Using the unnamed code at the PBEsol level, I search for the pressure that brings the lattice parameter a of LaNb2AgO7 (I-4m2) to 3.831 Å, with a tolerance of 0.002 Å. Only the settings 0, 2.5, 5, 7.5 and 10 GPa could be computed, so the answer has to be chosen from among them.

The initial run at 0 GPa gives a value of 3.878 Å. At this point my result was too high. It is known that pressure usually shortens the lattice parameters, so the next setting I chose was 5 GPa, and it yielded 3.850 Å. The last two runs, joined by a straight line, put the target at roughly 8.4 GPa. At 7.5 GPa, the nearest available setting, I find 3.839 Å. From a linear estimate based on the last two runs, I expect the target near 9.3 GPa. I run the closest available setting, 10 GPa, and obtain 3.831 Å. This matches the target of 3.831 Å within the tolerance, so I stopped the search after four runs.

For completeness, I list every run in the sequence in which it was carried out.

```
pressure (GPa)  a (Å)
0               3.878
5               3.850
7.5             3.839
10              3.831
```